**Matching a target Young's modulus within a set of crystals that contain oxygen**

We search 11 crystals that contain oxygen for a Young's modulus of 150 GPa, within 8 GPa, and calculate the Young's modulus for one candidate at a time with PET-OMat-S in UPET 0.3.1.

From earlier calculations, I already know the volume per atom of every candidate:

| candidate | structure | volume per atom (Å³) |
|---|---|---|
| Cr3SiO8 | Pmmm | 9.49 |
| Hf3WO8 | Amm2 | 11.01 |
| Li3Ni3RuO8 | R-3m | 9.90 |
| BaMoB2O6 | R-3 | 13.23 |
| KBaTi2O6 | Fm-3m | 12.83 |
| Li2IrO3 | C2/m | 13.23 |
| TiGeO4 | F-43m | 23.14 |
| MnZn3Cd2O6 | P3m1 | 14.18 |
| Li6VPO8 | Pm | 10.42 |
| ZrWO4 | Pc | 11.83 |
| K2OsMoO6 | P4/mmm | 12.28 |

For crystals that contain oxygen, earlier results link a larger volume per atom to a lower Young's modulus in most cases, and this guides the choice. For the first candidate, Li2IrO3, we obtain 52 GPa. Since the last value is too low, the next candidate is Li3Ni3RuO8, with a smaller volume per atom of 9.90 Å³. We obtain 115 GPa. This is below the target, so we pick a crystal with a smaller volume per atom next: Cr3SiO8, with a volume per atom of 9.49 Å³. It gives 266 GPa. The search toward the target of 150 GPa ends without a match. Based on the results and the rule I follow, the volume per atom should lie between 9.49 Å³ and 9.90 Å³, but none of the candidates I have not yet tried falls there. The closest value belongs to Li3Ni3RuO8: 115 GPa.